This section searches for the pressure that brings the density of Y2CdS4 (spinel) to 4.04 g/cm³, to within 0.01 g/cm³, using r2SCAN+D3(BJ)-ATM calculations in the unnamed code. Only the settings 0, 0.5, 1 and 1.5 GPa are available for runs.

At 0 GPa, the first run yields 3.95 g/cm³. It is known that pressure raises the density. As the value obtained so far is too low, the search moves to 0.5 GPa, and the result there is 3.98 g/cm³. The last two results, joined by a straight line, reach the target at about 1.50 GPa. A run at 1.5 GPa, the nearest setting, gives 4.03 g/cm³. This meets the target of 4.04 g/cm³ within the tolerance, and no further runs are needed.